## AlGa2In2P5 (Cm): finding the share of P replaced by As that gives the wanted mean nearest-neighbour distance

This entry records a search over share of P replaced by As for AlGa2In2P5 (Cm). The target is a mean nearest-neighbour distance of 2.4473 Å, within 0.0050 Å, and each run is a SevenNet-l3i5 calculation in SevenNet 0.13.0. The available runs cover 0, 40, 60, 80 and 100 % and nothing in between.

I start at 0 % and get 2.4168 Å. My first run used a setting at one end of the available range, and the value came out too low. That left only the settings on one side. I ran 60 % next, and it gave 2.4638 Å.

Drawing a straight line through the last two results puts the target at about 39 %. At 40 %, the nearest setting I can use, the result is 2.4460 Å. That is close enough, so no further runs were needed.